Search over strain along [100] under uniaxial stress for a set volume per atom of BaCaTi2O6 (P4/mmm)

The question is which strain along [100] under uniaxial stress brings the volume per atom of BaCaTi2O6 (P4/mmm) to 12.14 Å³, within 0.01 Å³. Calculations with PBEsol in VASP answer it. The available settings are 0, +0.75, +1.5 and +2.25 %. No others can be run.

The search starts at 0 %. The result is 12.00 Å³.
The value so far is too low. It is known that stretching a crystal usually gives it more volume. This points to +0.75 %. The run there gave 12.04 Å³.
A straight line through the last two runs reaches the target near +2.63 %. The nearest available setting is +2.25 %. It gives 12.13 Å³.
This is close enough to 12.14 Å³. The search is complete.